Using GPAW and rSCAN, we search for the biaxial strain in its plane at which InSe (single layer) reaches an ionisation energy of 6.07 eV within 0.01 eV. The crystal structures used here had previously been relaxed with PBE. Calculations are available only at the following settings: 0, +1.2, +2.4 and +4.8 %.

To start, we try +2.4 %, which gives 6.17 eV.

The value is too high, but one result does not show the direction. A second run at +4.8 % gives 6.07 eV. That value lies close enough to the target of 6.07 eV, and the search stops after two runs.